Share of Si replaced by Sn and the mean nearest-neighbour distance of Si3GeO8 (Pmmm)

For Si3GeO8 (Pmmm), the question is which share of Si replaced by Sn gives a mean nearest-neighbour distance of 1.9076 Å within 0.0100 Å. Each run is a PBE calculation in VASP. Calculations are available only at 0, 33.3, 66.7 and 100 %.

A first calculation at 0 % yields 1.7981 Å.

A value below the target at the end of the range leaves only one direction open. The run with 33.3 % comes next and gives 1.8474 Å.

A straight line through the last two runs reaches the target at about 74 %. The nearest available setting, 66.7 %, gives 1.9022 Å.

This satisfies the tolerance. No more settings are tried.

The runs described above appear in the following table in order of execution.

```json
[
  {"share replaced (%)": 0, "mean nearest-neighbour distance (Å)": 1.7981},
  {"share replaced (%)": 33.3, "mean nearest-neighbour distance (Å)": 1.8474},
  {"share replaced (%)": 66.7, "mean nearest-neighbour distance (Å)": 1.9022}
]
```